**Search among films with (11-20) faces for a target surface energy**

Among 12 films with (11-20) faces, one with a surface energy of 0.636 J/m² within 0.030 J/m² is searched for. Each candidate is calculated in turn with PET-OMat-S+D3(BJ) using UPET 0.3.1. The mean nearest-neighbour distance of each candidate is known from earlier calculations and is listed below.

| candidate | crystal structure | film | mean nearest-neighbour distance (Å) |
|---|---|---|---|
| BaSrO2(11-20) | R-3m | 7.6 Å | 2.420 |
| MgZn2S3(11-20) | R3m | 5.8 Å | 2.304 |
| GaInSbAs(11-20) | R3m | 8.6 Å | 2.556 |
| GaAlSb2(11-20) | R3m | 8.8 Å | 2.661 |
| In2SbP(11-20) | P3m1 | 6.7 Å | 2.625 |
| ZnGeN2(11-20) | R3m | 4.8 Å | 1.837 |
| LiGdSe2(11-20) | R-3m | 8.1 Å | 2.620 |
| AlInSe3(11-20) | R3c | 6.6 Å | 2.480 |
| GaInAs2(11-20) | P3m1 | 6.2 Å | 2.507 |
| NaSbTe2(11-20) | R-3m | 4.4 Å | 2.867 |
| In2SbAs(11-20) | P3m1 | 8.9 Å | 2.693 |
| MgZn3O4(11-20) | P3m1 | 8.1 Å | 1.939 |

The choice is guided by a trend seen in earlier results for films with (11-20) faces: as the mean nearest-neighbour distance rises, the surface energy mostly falls. The search starts with MgZn3O4(11-20), for which 1.339 J/m² is obtained. The result is too high. GaInAs2(11-20), whose mean nearest-neighbour distance is larger at 2.507 Å, follows and gives 0.644 J/m². The search among the crystals ends here, since this one fulfils the condition.